## A crystal with the wanted volume per atom among crystals that contain rubidium

The target was a volume per atom of 15.16 Å³, within 1.00 Å³. The candidates were 12 crystals that contain rubidium. I calculated one at a time, with PBE in Quantum ESPRESSO 7.5.

Here are the candidates with their known mean atomic masses:

```
candidate	structure	mean atomic mass (u)
RbYSeO	Pmm2	67
RbInCuN2	P-4m2	58
RbKLa2Se4	C2/m	90
RbBa4Sb3O	I4/mcm	113
CsRbBrCl	P4/mmm	83
CsRbHfCl6	F-43m	68
CsRbLi4I6	C2/m	84
RbO	Immm	51
Rb2Se	antifluorite	83
Rb2NaCrF6	Fm-3m	36
RbSrLaMoO6	F-43m	50
Rb2PdCl6	Fm-3m	54
```

Earlier results for crystals that contain rubidium show that those with a higher mean atomic mass mostly have a larger volume per atom. I used that to pick the next candidate.

1. I started with Rb2PdCl6, which gave 29.49 Å³.
2. That is too high, so I picked a crystal with a lower mean atomic mass: RbSrLaMoO6, at 50 u. It gave 16.01 Å³.

This one fits, so I stopped here.